The question is at which biaxial strain in the (001) plane the minimum direct gap of LiScCoH5 (P4/nmm) reaches 0.288 eV, to within 0.010 eV. Calculations with GPAW at the PBE level are used to answer it. Calculations are, however, available only at -3, -1.5, 0 and +1.5 %, so the answer must be drawn from these settings alone.

At 0 %, the calculation yields 0.212 eV. This is too low, and a single run does not show in which direction to proceed, so a second run is made at −3 %. It gives 0.309 eV.

Between −3 % and 0 % the target must be crossed, and so −1.5 % is chosen next. The result is 0.259 eV. Between the neighbouring settings −3 % and −1.5 % the result passes through the target of 0.288 eV, but neither setting brings it within the tolerance. The nearest result is that of −3 %, namely 0.309 eV. Interpolating linearly, the target would be reached at approximately −2.4 %.